We look for a volume per atom of 42.8 Å³, within 1.0 Å³, among 10 crystals that contain rubidium. Each candidate gets its own PBE+D3 calculation in CP2K.

Already known for all candidates is the mean atomic mass, listed here:

```
candidate,structure,mean atomic mass (u)
RbNa3F4,Imma,29
RbCu4S3,P4/mmm,54
CsRbCaZnBr6,F-43m,80
RbNaTe,half-Heusler,79
Rb5PH2,P4/mmm,58
RbNa3F4,Cmmm,29
CsRbF2,R-3m,64
Rb6BiAs,P4/mmm,100
Cs3RbBr2Cl2,I4/mmm,89
RbLiSO,P3m1,35
```

For crystals that contain rubidium, mean atomic mass and volume per atom mostly rise together in earlier results. A higher mean atomic mass thus points to a larger volume per atom. This rule is limited to crystals that contain rubidium. First comes RbNa3F4 (Imma). The calculated volume per atom is 16.5 Å³. Below target. We move to a higher mean atomic mass and calculate RbNaTe, at 79 u. This gives 43.4 Å³. This crystal is the one we were looking for. The search ends after two runs.